The task is to find which of 10 crystals that contain gallium has a shear modulus of 35 GPa, within 2 GPa. We calculate the shear modulus for one candidate at a time with PET-MAD-S 1.6 in UPET.

The table below lists the formation energy of each candidate, taken from earlier calculations.

| candidate | structure | formation energy (eV/atom) |
|---|---|---|
| LuAlGa2S6 | R3 | −1.1651 |
| Al2GaSb2As | Cm | −0.3372 |
| Ga2CuAsS2 | I-4m2 | −0.6020 |
| GaInSe2 | P4/mmm | −0.4522 |
| Sc4AlGa3N8 | P-4 | −1.3483 |
| Ga3InSb4 | P3m1 | −0.2085 |
| La3GaIn2Pt3 | Amm2 | −1.1089 |
| YScGa2N4 | R-3m | −1.0679 |
| Ga7AsP6 | Cm | −0.5062 |
| Ga2In4Sb3P3 | P3m1 | −0.2066 |

For crystals that contain gallium, earlier results suggest that the formation energy and the shear modulus move in opposite directions: a higher formation energy mostly means a lower shear modulus. The choice of candidate follows this rule.

We start with Ga3InSb4, which gives 27 GPa. The value is below the target, so we go to a lower formation energy. Al2GaSb2As, with −0.3372 eV/atom, gives 32 GPa. A linear estimate from the last two results points to a formation energy of roughly −0.4144 eV/atom. The closest candidate left is GaInSe2, at −0.4522 eV/atom, which gives 23 GPa. The result for GaInSe2 breaks the rule of thumb, a reminder that the formation energy is not the only factor. The search continues. We are below the target. The next crystal, Ga2CuAsS2, has a lower formation energy (−0.6020 eV/atom) and gives 36 GPa. This is the crystal we were looking for, so the search stops here.